We are looking among 10 films that contain platinum for one with a surface energy of 1.662 J/m², give or take 0.050 J/m². Candidates are calculated one by one with EAM in LAMMPS 22 Jul 2025. Here is the mean nearest-neighbour distance of each candidate, taken from earlier calculations:

```
candidate      crystal structure    film  mean nearest-neighbour distance (Å)
AuPt(110)                 P4/mmm   9.9 Å                                2.777
AlCu3Pt4(100)             I4/mmm   3.9 Å                                2.589
AlPt(110)                 P4/mmm  11.4 Å                                2.676
AgPt3(111)            Cu3Au type   4.5 Å                                2.618
Ni3Pt(110)                P4/mmm   3.7 Å                                2.511
CoCu5Pt(010)                  Cm   6.5 Å                                2.498
FeCoPt(100)                 Imm2   3.9 Å                                2.494
NiPt2(0001)            CdI2 type  19.4 Å                                2.563
FeCo2Pt(010)                C2/m   3.9 Å                                2.476
Fe2CoPt(110)                Pmmm   8.5 Å                                2.478
```

Earlier work on films that contain platinum gives a useful rule of thumb: larger mean nearest-neighbour distance, mostly lower surface energy. That is what steers the next pick.

Starting with AuPt(110), we get a surface energy of 0.849 J/m².

The result is below target, so a smaller mean nearest-neighbour distance is called for. AgPt3(111) has 2.618 Å and comes out at 1.846 J/m².

A straight line through the last two results puts the target at a mean nearest-neighbour distance of about 2.647 Å. Of the crystals left, AlPt(110) comes nearest, at 2.676 Å, and it gives 1.352 J/m².

No hit this time. With a target of 1.662 J/m² and the rule we searched by, the mean nearest-neighbour distance we need lies between 2.618 Å and 2.676 Å, and none of the untried candidates falls inside it. This is after three runs. The closest value on record is AgPt3(111)'s, 1.846 J/m².